**Search over the pressure for a target lattice parameter a in Ag (fcc)**

The target is a lattice parameter a of 4.100 Å ± 0.005 Å for Ag (fcc). The pressure is varied and each setting is evaluated with rSCAN in GPAW 26.7.0. Calculations are available only at the following settings: 0, 3, 6 and 9 GPa.

At 3 GPa, the initial calculation yields 4.067 Å. It is known that pressure usually shortens the lattice parameters. As the value so far is too low, the search moves to 0 GPa, which gives 4.103 Å. The target of 4.100 Å is thus reached within tolerance after two runs. By interpolation, the setting for a value of exactly 4.100 Å is approximately 0.25 GPa.